The question addressed is which strain along [0001] under uniaxial stress gives Sb (R-3m) a transverse strain of −0.49 % to within 0.05 %. The answer comes from a series of PBE calculations in Quantum ESPRESSO 7.5. No runs can be made between the listed settings, which are -2.4, -1.2, +1.2 and +2.4 %.

Starting at −1.2 %, the workflow obtains 0.22 %. It is known that a crystal that is stretched in one direction usually shrinks across it. With the value so far too high, the workflow continues on the side this indicates and calculates +2.4 %, which yields −0.51 %. This meets the target of −0.49 %: at +2.4 % the value is −0.51 %, after two runs in total. The runs, when interpolated, put the setting for exactly −0.49 % at roughly +2.30 %.